Selecting from crystals of 5 elements by formation energy

The task: find one of 14 crystals of 5 elements whose formation energy is -1.24 eV/atom, within 0.10 eV/atom. We calculate candidates one by one with r2SCAN in VASP.

For each candidate, earlier calculations provide the mean nearest-neighbour distance. We list these values below.

```
candidate,mean nearest-neighbour distance (Å)
LaInAg2Se2O2 (P4mm),2.508
YSc4AlIn2N8 (C2/m),2.238
KLaZrTiO6 (I-4),2.109
Zn2Cd2TeSeS2 (Amm2),2.466
Mg3Zn2BeCd2S8 (Cmm2),2.338
ZrHfTiSiO8 (I-4),1.816
ZrHfTiGeO8 (P222),1.885
Al3Ga6InSb2P12 (C2),2.381
CaCu2GeSe2S2 (C2),2.345
Mg3Zn2Cd5Se4S6 (P1),2.458
BaSrZrTiO6 (P4/nmm),2.154
In2CuAgTe2Se2 (C2),2.558
Al2GaIn2B3P8 (Pm),2.175
ZnAgAuGeTe4 (I-4),2.668
```

Earlier results for crystals of 5 elements show that those with a larger mean nearest-neighbour distance mostly have a higher formation energy. We use this to guide the choice.

1. The search begins with ZrHfTiGeO8, at a formation energy of -3.22 eV/atom.
2. The value falls short. We choose YSc4AlIn2N8, whose mean nearest-neighbour distance of 2.238 Å is larger. The calculation yields -1.42 eV/atom.
3. Fit a straight line to the last two results. The target sits at a mean nearest-neighbour distance of about 2.273 Å. Mg3Zn2BeCd2S8, with 2.338 Å, is the best match left and yields -1.19 eV/atom.

That matches the target of -1.24 eV/atom, and we stop here after three runs.